Target uniaxial stress of YGa2InO6 (Cm) and the corresponding strain along [100] under uniaxial stress

A uniaxial stress of 1.2 GPa, within 0.3 GPa, was sought for YGa2InO6 (Cm) by varying the strain along [100] under uniaxial stress. All runs were performed with PBE in VASP. The settings available for the runs are limited to -2.4, -1.2, +1.2 and +2.4 %.

Initially, a value of 2.7 GPa was obtained at +2.4 %.

Because more stretching needs more tensile stress, a value that is too high indicates on which side the next setting should lie. Accordingly, +1.2 % was tried, with a result of 1.3 GPa. This result is within the tolerance, so the search was concluded.